Search among crystals that contain oxygen for a chosen volume per atom

Which of 12 crystals that contain oxygen has a volume per atom of 13.3 Å³, within 0.4 Å³? The volume per atom is calculated for one candidate at a time with PBE+U in VASP. The mean atomic mass of each candidate is already known and listed below.

```
candidate	structure	mean atomic mass (u)
Fe5IrO8	C2	43
LiVSeO4	Pnma	29
Co3AsO7	R3m	33
Cr2SbO5	I4_1/amd	38
CaLaCo3O7	P2_1	39
MnWP2O8	P2_1/m	36
Mg2MnP2O8	P2_1/c	23
CrTl2O3	Cmcm	85
LaGd3Cl4O4	Amm2	68
Cs2Ni2O3	P2_1/c	62
SrCo3O4	P1	41
Mg2Nb2V2O9	P-3c1	32
```

The choice is guided by earlier results for crystals that contain oxygen. In these, a higher mean atomic mass mostly comes with a larger volume per atom. The first run is for Cr2SbO5. Its volume per atom is 13.8 Å³. The result is above the target. The next candidate should have a lower mean atomic mass. MnWP2O8, at 36 u, gives 12.9 Å³. This crystal is the match. The search took two runs.